Solution: tuning the Fermi velocity of LiNi2Sn (Heusler) through the biaxial strain in the (110) plane

Problem: at which biaxial strain in the (110) plane does the Fermi velocity of LiNi2Sn (Heusler) reach 5.133 ×10⁵ m/s, within 0.010 ×10⁵ m/s? I answer this with PBE calculations in the unnamed plane-wave code. For the calculations, I am limited to -2, -1, 0, +1 and +2 %.

A first run at 0 % yields 5.216 ×10⁵ m/s. Too high. I need a second run to see which way to move, and at −2 % I obtain 5.264 ×10⁵ m/s. Wrong direction. I switch to the other side, at +1 %, and find 5.136 ×10⁵ m/s. This is within the tolerance, so the search ends here after three runs.